Target band gap of Ba2Zr2Ti3O12 (R-3): scan over strain along [11-20] under uniaxial stress

We searched for the strain along [11-20] under uniaxial stress that brought the band gap of Ba2Zr2Ti3O12 (R-3) to 2.792 eV, within 0.006 eV, using PBEsol calculations in VASP 6.6.1. The available settings were 0, +1.5, +3 and +4.5 %, and no runs were made at other values.

A first run was made at 0 %. It gave 2.919 eV. The first result, obtained at the end of the available range, was too high. Only one direction was left to search, and +3 % was tried next. It gave 2.825 eV.

A straight line through the last two runs reached the target at about +4.1 %. The nearest available setting was +4.5 %, which gave 2.794 eV. With this result inside the tolerance, the search was complete after three runs.

For reference, the runs described above are given below in the order in which they were performed.

| strain (%) | band gap (eV) |
|---|---|
| 0 | 2.919 |
| 3 | 2.825 |
| 4.5 | 2.794 |